# Search for a given elastic constant C44 among crystals of space group R3

The question addressed here is which of 15 crystals of space group R3 has an elastic constant C44 of 10 GPa, within 2 GPa. The elastic constant C44 is calculated for one candidate at a time with SevenNet-0 in SevenNet.

Previous calculations have established the formation energy of each candidate, and these values are summarized in the table.

| candidate | formation energy (eV/atom) |
|---|---|
| ScAlSnPbO6 | −2.289 |
| Li4TaNb2BiO12 | −2.235 |
| Ti2CdSnO6 | −2.286 |
| GaAgSn2O6 | −1.371 |
| LuYSc2O6 | −3.530 |
| Lu2ScAlO6 | −3.468 |
| CsKPbH6O6 | −1.204 |
| KNaSb2O6 | −1.673 |
| Ba3Mg2CdB3O9F3 | −2.819 |
| MgHfZnSnO6 | −2.390 |
| Mg2SiSnO6 | −2.383 |
| Si5Sn3 | 0.306 |
| ScTiAlBiO6 | −2.588 |
| Al3BiO6 | −2.472 |
| Co8Si3Ge5 | −0.374 |

The choice of candidates rests on earlier findings for crystals of space group R3, according to which their formation energies and elastic constants C44 mostly vary in opposite directions. Starting with GaAgSn2O6, the calculated elastic constant C44 amounts to 33 GPa. Because this value is above the target, the next calculation concerns Co8Si3Ge5, whose formation energy is higher, at −0.374 eV/atom. It returns 56 GPa. The result for Co8Si3Ge5 moved away from the target, contrary to the rule of thumb, which shows that the formation energy does not determine the outcome alone. The search continues nonetheless. As the result is too high, Si5Sn3 is chosen next, its formation energy of 0.306 eV/atom being higher. It produces 12 GPa. This crystal is therefore the one sought, and the search concludes.